Calculations with TPSS in VASP are made one candidate at a time to find which of 14 crystals of space group I4/mmm has a volume per atom of 27.2 Å³, within 0.6 Å³.

For every candidate, the mean atomic mass is known in advance, as listed here.

| candidate | mean atomic mass (u) |
|---|---|
| Sn3SeS2 | 83 |
| AgSn2 | 115 |
| Al2Ru | 52 |
| Ba2CaN2 | 69 |
| TaGa3 | 98 |
| Ir | 192 |
| Al2NiRu | 53 |
| Ba2ZnN2 | 74 |
| Sn | 119 |
| Zr2Cd | 98 |
| Ca2GeO4 | 31 |
| CaRu2As2 | 78 |
| MoSi2 | 51 |
| Cs2PdI2Br4 | 105 |

As a guide, earlier data on crystals of space group I4/mmm show that the volume per atom is mostly larger for those whose mean atomic mass is higher. Candidate 1 is Ca2GeO4, and the result is 12.0 Å³. This is below the target, so the next candidate has a higher mean atomic mass: AgSn2, with a mean atomic mass of 115 u. It gives 23.4 Å³. With the result too low, the search turns to a higher mean atomic mass. Sn, with 119 u, gives 26.9 Å³. This crystal therefore meets the criterion, and the search stops after three runs.